The minimum direct gap of 12 crystals of space group C2/m is calculated one candidate after another with LAK in VASP, until one is within 0.1 eV of 3.0 eV.

For each candidate, the mean nearest-neighbour distance is already known from earlier calculations and is shown in the table.

| candidate | mean nearest-neighbour distance (Å) |
|---|---|
| Sr2BiSbO6 | 2.14 |
| Zr2HfTiO8 | 2.03 |
| Li5TaSe5 | 2.59 |
| HfTiSn2O8 | 2.02 |
| Pb2SO5 | 1.79 |
| Hf2SiGeO8 | 1.87 |
| Ba2BiSbO6 | 2.19 |
| Si3GeO8 | 1.78 |
| YSc2N3 | 2.30 |
| NbAlO4 | 1.86 |
| SnPb3S4 | 3.00 |
| TiSi3O8 | 1.79 |

The choice was guided by earlier results for crystals of space group C2/m, in which a larger mean nearest-neighbour distance mostly comes with a smaller minimum direct gap.

1. The first calculation is for Li5TaSe5 and gives 1.0 eV.
2. Since the value is too low, the next candidate should have a smaller mean nearest-neighbour distance. Zr2HfTiO8 (2.03 Å) is chosen and gives 3.0 eV.

This crystal is therefore the one that was looked for.